Starting from 16 crystals of space group R3m, candidates were calculated one by one with SCAN in VASP to find one with a minimum direct gap of 1.088 eV, within 0.060 eV. All crystal structures came from an earlier relaxation with r2SCAN. The mean atomic mass was available for all candidates before the search and is shown in the following table.

| candidate | mean atomic mass (u) |
|---|---|
| AlGaIn2P4 | 56.3 |
| Al4Sb3As | 68.5 |
| GaSbAsP | 74.3 |
| AlB4As2P3 | 31.3 |
| ZnCdO2 | 52.4 |
| AlIn4As2P3 | 72.9 |
| Ga4In3As5P2 | 75.7 |
| K4CdAsP | 53.5 |
| AlGaIn2As4 | 78.3 |
| In2AsP | 83.9 |
| AlGaIn2N4 | 47.8 |
| Al3Ga2As5 | 59.5 |
| Zn2TeS | 72.6 |
| Y3Sc4N7 | 38.9 |
| CaAlSbS | 55.2 |
| GaInAsP | 72.6 |

For crystals of space group R3m, earlier results indicated that the minimum direct gap is mostly smaller where the mean atomic mass is higher. This was used to pick candidates.

AlB4As2P3 was taken as the first candidate. Its minimum direct gap was 1.810 eV. Being too high, this pointed to a crystal with a higher mean atomic mass. The choice was ZnCdO2, with 52.4 u, and it gave 0.279 eV. From the last two results, a straight line pointed to a mean atomic mass of about 41.3 u. The remaining crystal closest to this was Y3Sc4N7, with 38.9 u. Its result was 1.090 eV. This was the crystal that had been looked for, and the search ended after three runs.